# Search among sheets that contain selenium for a crystal with a prescribed effective hole mass

The question addressed was which of 10 sheets that contain selenium attains an effective hole mass of 1.437 mₑ, within 0.100 mₑ. The effective hole mass was calculated successively for single candidates, using LDA with GPAW 26.7.0. The geometries used were obtained from a preceding relaxation with r2SCAN+D3(BJ).

The band gap of each candidate is known from earlier calculations and is listed below.

```
candidate           form  band gap (eV)
Sb6Te4Se4S      2 layers          0.389
GaInSe2     single layer          1.436
MoSe2           2 layers          1.165
Hf3SeS5         3 layers          0.868
ZrSeS           2 layers          0.591
GaSe        single layer          1.902
Hf3Se5S     single layer          0.622
Sn2SeS3         3 layers          0.844
HfSe2       single layer          0.469
Ga2SeS          3 layers          1.335
```

In earlier results for sheets that contain selenium, candidates with a larger band gap mostly showed a larger effective hole mass as well. The search is directed accordingly.

1. The first candidate was Ga2SeS, for which an effective hole mass of 3.110 mₑ was obtained.
2. Since the last result was too high, a candidate with a smaller band gap was taken. For Hf3Se5S (0.622 eV), 0.178 mₑ was obtained.
3. A linear estimate from the last two results placed the target at a band gap of about 0.928 eV. The nearest candidate left was Hf3SeS5 (0.868 eV), which gave 0.224 mₑ.
4. A result below the target was obtained, so MoSe2 was selected, having a larger band gap of 1.165 eV. The calculation gave 1.464 mₑ.

The value of 1.464 mₑ for MoSe2 satisfies the target of 1.437 mₑ. This concluded the search after four runs.